**Selection of a crystal from crystals that contain tin by its minimum direct gap**

A crystal with a minimum direct gap of 0.754 eV, to within 0.090 eV, is to be found among 12 crystals that contain tin. Each candidate is calculated in turn with PBE in GPAW 26.7.0.

For each candidate, the mean nearest-neighbour distance had already been calculated. These values are collected in the table below.

| candidate | structure | mean nearest-neighbour distance (Å) |
|---|---|---|
| Si14GeSn | Amm2 | 2.3819 |
| Tl2SnPbI6 | P4/mmm | 3.3555 |
| Rb4SnO4 | P-1 | 2.3741 |
| GeSnTe2 | R-3m | 3.0621 |
| Hf3SnO8 | P4/mmm | 2.2094 |
| SnSe2O6 | Pa-3 | 1.7732 |
| CsSn2Br5 | I4/mcm | 2.9421 |
| SrAl2SnO6 | Imm2 | 1.9681 |
| K2SnPbCl6 | P4/mmm | 3.0224 |
| Si3SnO8 | P2/m | 1.8344 |
| NaSnBr2Cl | P4/mmm | 3.0733 |
| Ge4SnTe5 | Cm | 2.8724 |

In the earlier results for crystals that contain tin, the minimum direct gap was mostly smaller for crystals whose mean nearest-neighbour distance is larger. This trend guided the order in which candidates were examined.

The calculation for the first candidate, CsSn2Br5, yields 2.610 eV.

The last value lies above the target. Moving to a larger mean nearest-neighbour distance, Tl2SnPbI6 (3.3555 Å) is calculated, and 0.730 eV is obtained.

The target of 0.754 eV is met by Tl2SnPbI6, with 0.730 eV.